The aim is to find the share of Mo replaced by Al at which WMoN2 (Cm) has a volume per atom of 9.7 Å³, to within 0.1 Å³. Calculations use PET-OMat-S in UPET. We can run the calculation at 0, 33.3, 66.7 and 100 %, but not at any other setting.

The first run, at 33.3 %, gives 10.0 Å³. The first value is too high, and one point gives no direction. The run at 66.7 % returns 9.9 Å³. Right direction, not far enough: we move on to 100 % and obtain 9.7 Å³. The result is close enough to 9.7 Å³, and no further runs are needed.